We want the density of states near the Fermi level of WSi2 (I4/mmm) to come to 0.484 states/eV per atom, within 0.040 states/eV per atom, and ask which thickness of a film with (001) faces achieves this. The answer comes from LDA calculations in VASP. We can carry out runs at 3.9, 7.8, 11.7 and 15.6 Å and at no other settings.

The first run, at 7.8 Å, gives 0.608 states/eV per atom. Too high, then. One point says nothing about direction, so we add a run at 11.7 Å and obtain 0.494 states/eV per atom. This is within the tolerance, and the search ends here after two runs.